Target: an ionisation energy of 3.827 eV (tolerance 0.005 eV) for Ca2OsH6 (Fm-3m), adjusted through the thickness of a film with (111) faces. Method: r2SCAN, VASP. The calculations used crystal structures that had been relaxed with PBEsol. The computed settings are restricted to 4.1, 8.3, 12.4 and 16.5 Å.

The first run, at 12.4 Å, gives 3.920 eV. The result lies above the target. A second run at 4.1 Å, needed to establish the direction, gives 3.825 eV. With this result inside the tolerance, the search is complete. It required two runs.